This record covers a search among 12 crystals that contain selenium for an effective hole mass of 0.289 mₑ within 0.020 mₑ. The effective hole mass of each candidate was calculated individually, using optB88-vdW in SIESTA. The table below records the minimum direct gap of each candidate, as obtained in earlier calculations.

| candidate | structure | minimum direct gap (eV) |
|---|---|---|
| Mg5TeSe2S2 | I-4m2 | 2.2 |
| GaBiTeSe2 | Cm | 0.7 |
| Zn4TeSe3 | R3m | 0.4 |
| Ga2In2Se3S | P3m1 | 0.3 |
| Zn5SeS4 | I-4m2 | 1.8 |
| Zn2CdSe2S | I-4m2 | 1.1 |
| Zn6Te2Se3S | P3m1 | 0.4 |
| GeSn3Se4 | Pm | 1.0 |
| Zn6Se5S | R3 | 1.3 |
| Al2TeSe | Cm | 1.2 |
| Ge2SeS | Pmn2_1 | 1.2 |
| Mg4CdSe2S3 | R3m | 2.2 |

Among crystals that contain selenium, earlier data showed minimum direct gap and effective hole mass mostly rising together: a larger minimum direct gap usually meant a larger effective hole mass. Candidates were picked accordingly.

Ge2SeS was calculated first. Its effective hole mass came out at 0.406 mₑ. Too high. The next candidate, GaBiTeSe2, had a smaller minimum direct gap (0.7 eV) and gave 0.295 mₑ. The requirement was met, and no further crystals were examined.